# Setting the minimum direct gap of ZnSnS2 (R3m) through the choice of biaxial strain in the (0001) plane

Calculations with HSE06@PBE in GPAW 26.7.0 determine at which biaxial strain in the (0001) plane the minimum direct gap of ZnSnS2 (R3m) reaches 1.46 eV within 0.03 eV. Structural relaxation was carried out beforehand with rev-vdW-DF2. Calculations are available only at -2.4, -1.2, 0, +1.2 and +2.4 %.

The calculation at −2.4 % comes first and gives 1.98 eV.

The first run used an extreme setting and gave a value above the target, so only settings on one side remain. The next is −1.2 %, which gives 1.81 eV.

A straight line through the last two runs reaches the target at about +1.3 %. The nearest available setting, +1.2 %, gives 1.47 eV.

This lies within tolerance, so the search stops after three runs.